The lattice parameter c of HfTi3Si6Ge2 (P2) as a function of pressure, with a search for a target value

Using PET-OMAD-S in UPET, I searched for the pressure that gives HfTi3Si6Ge2 (P2) a lattice parameter c of 4.95 Å, within 0.01 Å. My calculations cover 0, 3, 6 and 12 GPa and nothing else.

Starting at 0 GPa, I get 4.98 Å. The last result was too high. Since pressure usually shortens the lattice parameters, the target lies toward 3 GPa, and that run gave 4.95 Å. This falls within the tolerance, so I ended the search.